Using PET-OMAD-S calculations in UPET, one crystal at a time, we look among 16 crystals of space group P6_3/mmc for a longitudinal speed of sound of 3.61 km/s, within 0.20 km/s. Each candidate is listed below together with its mean atomic mass, which is known beforehand.

```
candidate  mean atomic mass (u)
GaCuO2                     41.3
K3Bi                       81.6
BaLiBi                    117.8
AlInSe3                    75.7
Ag                        107.9
RbAuTe                    136.7
KZnSb                      75.4
OsB2                       70.6
MgGa2P2                    45.1
KNbS2                      49.0
ZrOs2                     157.2
Nb2AsC                     68.2
NaNbS2                     45.0
LiNbS2                     41.0
C                          12.0
BaMg2                      62.0
```

For crystals of space group P6_3/mmc, earlier results indicate that mean atomic mass and longitudinal speed of sound mostly run against each other. A higher mean atomic mass tends to mean a smaller value of longitudinal speed of sound, and we let this steer the search.

1. Beginning with C, we find 17.51 km/s.
2. This is too high, so we turn to a crystal with a higher mean atomic mass: RbAuTe, whose mean atomic mass is 136.7 u. It gives 2.74 km/s.
3. From a linear estimate through the last two results, the target should lie at a mean atomic mass near 129.4 u. Of the candidates still open, BaLiBi at 117.8 u is nearest. It gives 3.00 km/s.
4. A straight line through the last two results puts the target at a mean atomic mass of about 73.5 u. Of the candidates left, KZnSb comes nearest with 75.4 u, and it gives 3.61 km/s.

The result meets the condition, so this is the crystal sought, found after four runs.